At which biaxial strain in the (110) plane does the mean nearest-neighbour distance of SnO2 (rutile) reach 2.0460 Å, within 0.0020 Å? Calculations with r2SCAN in the unnamed plane-wave code answer this. Runs can be made at -2, -1, 0, +1 and +2 % only.

The first run is made at 0 %. The result is 2.0593 Å. The result so far was too high. Since stretching a crystal usually moves its atoms apart, the next run used -2 %. It gave 2.0296 Å. By a linear estimate, the target lies at about -0.9 %. The run is made at -1 %, the nearest possible setting. It yields 2.0460 Å. The result lies within the tolerance. No further runs were needed.